To see at which biaxial strain in the (001) plane GaIn10Sn (C2) attains a mean nearest-neighbour distance of 3.232 Å, within 0.004 Å, we run a sequence of calculations with MACE-MPA-0 in MACE 0.3.16. It is worth stating the constraint explicitly: the only settings available for runs are -1.2, 0, +1.2 and +2.4 %.

Starting at +2.4 %, we find 3.204 Å. The first run used a setting at one end of the available range, and its value came out too low. Only settings on one side remain, so the next run uses 0 %. It gives 3.268 Å.

From a linear estimate based on the last two runs, the target should lie near +1.3 %. The run at +1.2 %, as close as the settings allow, gives 3.233 Å. This result is within the tolerance, so the search is finished.